The question was which of 9 crystals that contain manganese would give a minimum optical phonon frequency of 84 cm⁻¹, with a tolerance of 3 cm⁻¹. Candidates were calculated one after the other with MACE-MPA-0 in MACE.

For each candidate, the volume per atom was available from previous calculations. These values are listed here.

```
candidate              volume per atom (Å³)
Mn3Ga2Co6Ge (P-3m1)                    11.8
MnFeB2 (I-4m2)                          7.7
MnZnPd4 (P2_1/m)                       15.1
MnPt5 (Cmmm)                           15.3
Ti2MnAl2FeNi2 (P-4m2)                  12.4
Mn3CoTe4 (C2/m)                        21.6
MnCr2S4 (spinel)                       19.3
MnFePdPt (Pmmm)                        14.4
MnCuAg2 (P4/mmm)                       16.0
```

Among crystals that contain manganese, earlier results indicated that the minimum optical phonon frequency was mostly lower where the volume per atom was larger. The search was guided by this.

MnFePdPt was taken first, and its minimum optical phonon frequency came out at 106 cm⁻¹. The result was above the target, and we moved to a larger volume per atom with MnCuAg2 (16.0 Å³), which gave 92 cm⁻¹. Since the value was too high, the next candidate had a larger volume per atom. This was MnCr2S4, with a volume per atom of 19.3 Å³, and it gave 84 cm⁻¹. This crystal met the requirement, and no further candidates were checked.